**Finding the strain along [111] under uniaxial stress that gives SiO2 (Fd-3m) a target mean nearest-neighbour distance**

The task is to find the strain along [111] under uniaxial stress at which SiO2 (Fd-3m) has a mean nearest-neighbour distance of 1.621 Å, to within 0.001 Å. The mean nearest-neighbour distance is calculated with r2SCAN in GPAW. Only the settings 0, +1.5, +3 and +4.5 % are available for the runs, so the answer has to be one of these.

Starting at 0 %, we obtain 1.611 Å. It is known that stretching a crystal usually moves its atoms apart. Since the value so far is too low, this points the search toward +3 %, and that setting gives 1.617 Å. From a straight line through the two latest points, the target should be near +5.0 %. At +4.5 %, the nearest possible setting, we get 1.621 Å. That result is close enough to 1.621 Å, and the search stops after three runs.